## Finding the share of Mo replaced by Nb at which Mo (bcc) reaches a target density

At what share of Mo replaced by Nb does Mo (bcc) reach a density of 10.407 g/cm³, within 0.080 g/cm³? Calculations with PBEsol in GPAW can answer that, as follows. Of all the settings one might want, only 0, 25, 50, 75 and 100 % can actually be computed.

A first run at 100 % comes out at 8.843 g/cm³.

The first run used a setting at one end of the range, and its value came out too low. That leaves only the settings on one side, so the next run uses 50 %. It gives 9.639 g/cm³.

A linear estimate based on the last two runs suggests 2 %. The closest setting is 0 %, and the calculation there gives 10.400 g/cm³.

That falls within the tolerance around the target, which ends the search.